Which thickness of a film with (001) faces gives NaClO4 (Cmcm) the electron affinity we want

Goal: find the thickness of a film with (001) faces at which the electron affinity of NaClO4 (Cmcm) is 1.434 eV, give or take 0.020 eV. The calculations are done with PBEsol in SIESTA 5.4.2. Only a fixed set of settings is available for runs, namely 3.6, 7.1, 10.7 and 14.2 Å.

At 14.2 Å, the first calculation gives 1.831 eV.
The first run already used the setting at one end of the range, and the result came out too high. That leaves only the settings on one side, so the next run uses 7.1 Å, which gives 1.684 eV.
That moved in the right direction, just not far enough. The next run is at 3.6 Å, with a result of 1.427 eV.
That lands within the tolerance, so we are done after three runs.